# Setting the effective hole mass of Si2GeN4 (Pm): a search over biaxial strain in the (010) plane

Si2GeN4 (Pm): the biaxial strain in the (010) plane is sought at which the effective hole mass equals 1.20 mₑ within 0.02 mₑ. Runs use PBE in GPAW 26.7.0. Runs are available only at -2.25, -1.5, -0.75 and 0 %.

The search begins at 0 %, with a result of 1.23 mₑ.

Run one sat at the edge of the available settings and came out too high. With one side left to search, −0.75 % is next. Result: 1.15 mₑ. The search stops with no accepted setting. The results for −0.75 % and 0 %, which are neighbouring settings, enclose the target of 1.20 mₑ, but both miss the tolerance. 0 % gives the nearest value, 1.23 mₑ. A linear estimate places the target near −0.28 %.